Target: an electron affinity of 6.489 eV, within 0.090 eV, among 10 sheets that contain chlorine. Each candidate is calculated in turn with r2SCAN in VASP. All structures had been relaxed with PBE before these calculations.

Earlier calculations give the band gap of each candidate, listed below.

\begin{tabular}{lr}
\hline
candidate & band gap (eV) \\
\hline
FeCl3 & 1.49 \\
LiScCl4 & 3.58 \\
PbCl2 & 3.50 \\
HgSnCl4 & 2.12 \\
Mg2Br3Cl & 5.71 \\
LiGaCl4 & 3.87 \\
LiInCl4 & 4.04 \\
MgZnCl4 & 5.21 \\
LiAlCl4 & 5.37 \\
CdSnCl4 & 3.38 \\
\hline
\end{tabular}

In sheets that contain chlorine, earlier results link a larger band gap mostly to a smaller electron affinity. This trend guides which candidate comes next.

The search begins with LiAlCl4, at 2.630 eV. To raise the result, HgSnCl4 is chosen for its smaller band gap of 2.12 eV. It gives 4.967 eV. The result is too low. Next is FeCl3, whose band gap is smaller (1.49 eV), giving 6.467 eV. This lies within tolerance, so this crystal is the one sought.